Among 10 crystals with the cubic Laves structure, one with a transverse speed of sound of 1.33 km/s within 0.10 km/s is sought. Candidates are calculated one after another using PET-OMat-S in UPET 0.3.1.

The mean atomic mass of each candidate is already known and is listed below.

```
candidate,mean atomic mass (u)
CaAl2,31.35
Ti2Ta,92.23
SrPd2,100.15
RbBi2,167.81
ScAl2,32.97
ZrMo2,94.37
NaPt2,137.72
LaAl2,64.29
CsBi2,183.62
YAl2,47.62
```

Among crystals with the cubic Laves structure, a higher mean atomic mass has in earlier results mostly gone together with a lower transverse speed of sound, and the selection follows this relation.

The first candidate is LaAl2, with a transverse speed of sound of 3.17 km/s.

The value lies above the target. The search therefore moves to NaPt2, with a higher mean atomic mass of 137.72 u, and obtains 2.10 km/s.

As the result exceeds the target, the next candidate has a higher mean atomic mass. This is RbBi2, at 167.81 u, which gives 1.34 km/s.

This crystal thus meets the target of 1.33 km/s within the tolerance and ends the search after three runs.